One candidate at a time, calculations with SG4 in VASP determine the effective electron mass until one of 12 crystals of four elements gives 0.55 mₑ within 0.02 mₑ.

The table below lists the band gap for each candidate, taken from earlier calculations.

```
candidate    structure  band gap (eV)
Ba2GaIn3O8          P3            1.6
Ga2TeSeS            Cc            1.7
MgZnCd2Se4        Amm2            1.0
Al4GaAs3N2       I-4m2            1.0
AlAuSeS     I2_12_12_1            0.7
YBiSeO2           Cmcm            1.5
Y3BiSe2O4         Amm2            1.7
YBi3Se2O4         Amm2            1.5
Ga3CuP2Se2       P-4m2            0.5
AlAgSeS     I2_12_12_1            1.5
InCu2BSe4          I-4            0.6
Ba2HfSe2S2      I4/mmm            0.5
```

In earlier results for crystals of four elements, the effective electron mass is mostly larger when the band gap is larger. The candidates are chosen with this in mind.

AlAuSeS comes first and gives 0.14 mₑ. That is too low, so the next candidate has a larger band gap: YBiSeO2, with a band gap of 1.5 eV. It gives 0.55 mₑ. This matches the target of 0.55 mₑ, and the search ends after two runs.